We are looking among 10 films that contain selenium for one with an electron affinity of 3.758 eV, give or take 0.070 eV. Each candidate is calculated separately with r2SCAN in VASP. The table shows the band gap of every candidate, taken from earlier calculations.

```
candidate           crystal structure    film  band gap (eV)
HgSe(110)                 zinc blende   8.7 Å            0.8
SrMgSe2(110)                   P4/mmm  14.8 Å            1.6
FeAsSe(010)                    P2_1/c   5.8 Å            0.3
RhPSe(001)                      P2_13  11.6 Å            0.3
CaSe(001)                   rock salt   8.8 Å            2.7
Li3AlGa2Se3S3(010)                 Cm  11.0 Å            2.5
Cd5Te4Se(100)                   I-4m2   6.8 Å            1.7
ZnCdSe2(010)                   Pmc2_1  21.6 Å            1.6
Pb5SeS4(100)                     C2/m   6.2 Å            0.9
ZnCu2GeSe2S2(110)              Pmn2_1  10.0 Å            1.3
```

For films that contain selenium, earlier results point to a pattern: when the band gap is larger, the electron affinity is mostly smaller. We choose candidates with that in mind. We start with Li3AlGa2Se3S3(010): 3.493 eV. Too low, which points to a smaller band gap. Cd5Te4Se(100), at 1.7 eV, gives 3.826 eV. That is close enough to 3.758 eV. This crystal is the answer, and the search took two runs.